# Selecting a crystal from crystals that contain oxygen by its volume per atom

The aim of this numerical experiment is to find, among 14 crystals that contain oxygen, one whose volume per atom is 12.541 Å³ within 0.400 Å³. The volume per atom is calculated with optB88-vdW in SIESTA, one candidate at a time.

The following table lists the mean atomic mass of each candidate, which is already known.

| candidate | structure | mean atomic mass (u) |
|---|---|---|
| Ba3VRhO7 | I4mm | 56 |
| InAgO | Pma2 | 80 |
| ZnBeO2 | P3m1 | 27 |
| Cu2HgSiO4 | Pmn2_1 | 52 |
| CuSnO2 | P4mm | 54 |
| SrWO4 | I4_1/a | 56 |
| HfTiO4 | P-4m2 | 48 |
| TiO2 | C2/m | 27 |
| CdO | P4_2/mnm | 64 |
| Ba2LaRuO6 | R-3 | 61 |
| RhO2 | rutile | 45 |
| BiIO | P4/nmm | 117 |
| Y2O3 | P-3m1 | 45 |
| Sr2NbAlO6 | Fm-3m | 39 |

Earlier results for crystals that contain oxygen show that those with a higher mean atomic mass mostly also have a larger volume per atom, and this guides the choice of the next candidate.

1. The calculation for HfTiO4, the first candidate, yields 10.628 Å³.
2. To raise the value toward the target, a crystal with a higher mean atomic mass is chosen next: Ba3VRhO7, at 56 u, which gives 14.447 Å³.
3. From the last two results on a straight line, the target lies at about 52 u in mean atomic mass. The run on Cu2HgSiO4 (52 u) gives 12.299 Å³.

Since the value falls inside the tolerance, the search ends here with this crystal as the one sought.